The biaxial strain in the (0001) plane at which NaInO2 (R-3m) reaches a target band gap

We want to find the biaxial strain in the (0001) plane at which the band gap of NaInO2 (R-3m) reaches 3.272 eV, within 0.010 eV. We answer this with calculations using HSE06@PBE in GPAW. Before these calculations, the structures had been relaxed with a different method, PBE. Only the following settings are possible for the runs: 0, +0.8, +1.6 and +2.4 %.

The first result, at +2.4 %, is 3.062 eV.

The search started at one end of the range, and the result was too low. That leaves only the settings on one side. I chose +1.6 % for the next run. The result was 3.141 eV.

A linear estimate from the last two runs gives about +0.27 %. The closest setting we have is 0 %. The run there gives 3.266 eV.

That is close enough to the target of 3.272 eV. The search stops here.